Finding a crystal with a given elastic constant C12 among crystals of space group P4/nmm

Below, 10 crystals of space group P4/nmm are examined one at a time until one has an elastic constant C12 within 7.00 GPa of 93.87 GPa. Each elastic constant C12 is calculated with PET-OMAD-S in UPET. Earlier calculations provide the mean nearest-neighbour distance for all candidates. They are collected here.

| candidate | mean nearest-neighbour distance (Å) |
|---|---|
| TaPdGe | 2.58 |
| V2Pd | 2.56 |
| TaMo | 2.74 |
| HfGeSe | 2.71 |
| NaMgSb | 2.98 |
| ZrTaSi | 2.73 |
| TiPdGe | 2.56 |
| ZrWN | 2.22 |
| CaZn2Ga2 | 2.62 |
| SrIF | 2.78 |

In earlier results for crystals of space group P4/nmm, the elastic constant C12 was mostly lower when the mean nearest-neighbour distance was larger. The next candidate is chosen with this in mind.

Starting with TaPdGe, we obtain 148.47 GPa.

Since the result exceeds the target, the next choice is HfGeSe, whose mean nearest-neighbour distance of 2.71 Å is larger. It yields 89.07 GPa.

The search therefore ends with this crystal.